## Search for the strain along [100] under uniaxial stress that gives Ba2NbGaO6 (P4/mmm) a target maximum zone-centre phonon frequency without LO shift

At which strain along [100] under uniaxial stress does Ba2NbGaO6 (P4/mmm) have a maximum zone-centre phonon frequency without LO shift of 690 cm⁻¹? A deviation of up to 1 cm⁻¹ is accepted. The search uses PBEsol calculations run in the unnamed plane-wave code. Calculations can be performed at -2.4, -1.6, -0.8 and 0 % and at no other setting.

At -2.4 %, the first run gives 676 cm⁻¹. Step one took the extreme setting. The value came out too low. This leaves settings on a single side. -1.6 % is chosen next. The result is 681 cm⁻¹.

A linear estimate from the last two runs gives about -0.16 %. The closest setting available is 0 %. The run there gives 689 cm⁻¹. This lies within the tolerance. The search ends after three runs.